My question here is which of 13 crystals of space group I-4 reaches a density of 5.3 g/cm³, with a tolerance of 0.1 g/cm³. I answered it by calculating candidates one after another with LDA in CP2K.

The table below gives the mean atomic mass of every candidate, which was known before the search began.

| candidate | mean atomic mass (u) |
|---|---|
| In2HgTe4 | 134 |
| BPO4 | 18 |
| ZnAl2Se4 | 62 |
| Ga2HgTe4 | 121 |
| MgAg2GeSe4 | 79 |
| MgCuAgSiSe4 | 67 |
| Ga2CdTe4 | 109 |
| Si9Sn | 37 |
| Mg2SiSnN4 | 31 |
| Si9Ge | 33 |
| CuAgHgSiTe4 | 114 |
| Al2HgTe4 | 109 |
| MgCdPb2P4 | 84 |

In earlier results for crystals of space group I-4, the mean atomic mass and the density have mostly risen together, a higher mean atomic mass going with a higher density. I follow this trend in picking the next candidate.

The first candidate is Si9Sn, with a density of 3.0 g/cm³.

The result is below the target. Moving to a higher mean atomic mass, I took Ga2CdTe4, at 109 u, which gives 5.9 g/cm³.

The straight line through the previous two points meets the target at a mean atomic mass near 94 u. I chose MgCdPb2P4, at 84 u, as the nearest remaining candidate and found 5.5 g/cm³.

A linear estimate from the last two results places the target near a mean atomic mass of 72 u. The closest remaining candidate is MgCuAgSiSe4 (67 u), which gives 5.0 g/cm³.

From the last two results, a linear estimate gives a mean atomic mass of about 77 u for the target. The candidate left with the closest mean atomic mass is MgAg2GeSe4 (79 u), and it gives 5.3 g/cm³.

I stop here, since this crystal meets the target of 5.3 g/cm³.